# Finding a target maximum zone-centre phonon frequency without LO shift among crystals that contain aluminium

Calculations with SevenNet-l3i5+D3(BJ) in SevenNet, one candidate at a time, should find which of 12 crystals that contain aluminium has a maximum zone-centre phonon frequency without LO shift of 755 cm⁻¹ within 20 cm⁻¹.

We know the mean nearest-neighbour distance of each candidate from earlier calculations, and the table shows these values.

| candidate | mean nearest-neighbour distance (Å) |
|---|---|
| Sc2AlBiO6 (P-6m2) | 2.0410 |
| Al2AsP (R3m) | 2.3798 |
| ScAlO3 (R3c) | 1.9185 |
| Al4SbAs2P (Amm2) | 2.4410 |
| ScAl2GaN4 (P4mm) | 2.0009 |
| Al4Te2SeS (P3m1) | 2.5249 |
| La2ScAlSe6 (P4/mmm) | 2.6542 |
| Al4GeO8 (C2/m) | 1.8042 |
| ScAlO3 (Cm) | 1.8592 |
| AlGaB2N4 (Amm2) | 1.6955 |
| TaAlPb2O6 (P4/mmm) | 2.0959 |
| Al4SbAs3 (P3m1) | 2.4866 |

Among crystals that contain aluminium, a larger mean nearest-neighbour distance mostly goes with a lower maximum zone-centre phonon frequency without LO shift, as earlier results show. The search uses this to choose its candidates.

For ScAlO3 (R3c), the first candidate, the calculated maximum zone-centre phonon frequency without LO shift is 703 cm⁻¹. Too low, so we pick a crystal with a smaller mean nearest-neighbour distance, namely ScAlO3 (Cm) at 1.8592 Å. It yields 758 cm⁻¹. With this result, the search has found the crystal it needs.